The task is to find, among 11 crystals of three elements, one whose band gap is 1.49 eV within 0.10 eV. The band gap comes from r2SCAN+D3(BJ) calculations in VASP, run for one candidate at a time. For each candidate the mean atomic mass is already available, as listed here.

```
candidate        mean atomic mass (u)
Bi4Te3O3 (R3m)                 126.67
Al2AsP (P-4m2)                  39.96
GeSnO3 (C2/m)                   47.87
GaAlN2 (Cm)                     31.18
Pt3SnTe8 (C2/m)                143.73
TiTeSe2 (Pm)                    83.35
Zn3In2S6 (P3m1)                 56.19
Hf3SeS5 (R3)                    86.08
W3MoS12 (P4)                    64.51
GaInS2 (P-3m1)                  62.17
Zn2SO4 (P2/c)                   32.40
```

Among crystals of three elements, a higher mean atomic mass has mostly gone with a smaller band gap in earlier results, so the next candidate is chosen accordingly.

The search begins with Zn3In2S6, which gives 0.36 eV. Too low. The next candidate is GaAlN2, whose mean atomic mass is lower at 31.18 u, and it gives 3.60 eV. From the last two results, the linear estimate is a mean atomic mass of about 47.47 u. Among those left, GeSnO3 is nearest with 47.87 u. It gives 0.84 eV. Linearly, the last two results point to a mean atomic mass near 43.94 u. The next candidate is Al2AsP, whose mean atomic mass of 39.96 u is nearest, and it gives 1.55 eV. This is close enough to 1.49 eV, and the search ends here after four runs.